Among 12 crystals that contain germanium, one with a maximum zone-centre phonon frequency without LO shift of 703 cm⁻¹ is sought. The tolerance is 30 cm⁻¹. Candidates are calculated one after another with SevenNet-0 in SevenNet 0.13.0. The volume per atom of each candidate is known from earlier calculations. The table lists these values.

```
candidate            volume per atom (Å³)
SiGeSn2O8 (I-4)                     10.47
ZrSi5Ge2C4 (P3m1)                   14.37
HfTi2Ge3O9 (P4mm)                   13.03
BaGe2PbO6 (P4/mmm)                  12.25
ZnCdGeO4 (Imma)                     12.24
LaCuAuGe2 (I-4m2)                   19.92
SiGe (Imm2)                         22.04
Ge2SnTe3 (I4/mmm)                   28.98
ZrGe2O6 (P-31m)                     10.82
GeSiO3 (Amm2)                       12.40
Ti2Pd2SiGe (Pmn2_1)                 15.41
Ge9Sn (R3m)                         25.01
```

Among crystals that contain germanium, a larger volume per atom mostly goes with a lower maximum zone-centre phonon frequency without LO shift. The search uses this to pick candidates.

The first candidate is ZnCdGeO4. Its maximum zone-centre phonon frequency without LO shift comes out as 595 cm⁻¹. Too low a value calls for a smaller volume per atom. The next candidate is SiGeSn2O8, at 10.47 Å³. The result is 810 cm⁻¹. The last two results define a straight line. It reaches the target at a volume per atom of about 11.35 Å³. ZrGe2O6 is nearest among those left, at 10.82 Å³, and it gives 702 cm⁻¹. This value is close enough to the target. No further crystal is checked.